### Finding the biaxial strain in the (010) plane that gives LiTl2Bi3Se6 (C2/m) the wanted in-plane stress

The question is simple to state: what biaxial strain in the (010) plane gives LiTl2Bi3Se6 (C2/m) an in-plane stress of -0.99 GPa, to within 0.09 GPa? Calculations with PET-OMat-S in UPET provide the answer. The settings at which I am able to carry out runs are -1.5, -0.75, +0.75 and +1.5 %.

I start with a run at -0.75 % and obtain -0.48 GPa. My result is too high at this point. Since more stretching needs more tensile stress, the next setting should be -1.5 %. It gives -1.00 GPa. That meets the tolerance, and the search is complete. Interpolating between the runs, I would reach exactly -0.99 GPa at about -1.486 %.